The task is to determine the strain along [11-20] under uniaxial stress that brings the volume per atom of GaSe (R3m) to 24.576 Å³ within 0.009 Å³. All runs use r2SCAN+D3(BJ) in VASP 6.6.1. Only the settings 0, +0.5, +1 and +1.5 % can be run.

The first run, at +1.5 %, gives 24.693 Å³.

Stretching a crystal usually gives it more volume. With the value too high, this points to +1 % as the next setting. Result: 24.635 Å³.

By a linear estimate, the target lies at about +0.49 %. Running at the nearest available setting, +0.5 %, gives 24.575 Å³.

This is within tolerance of the target, and the search ends.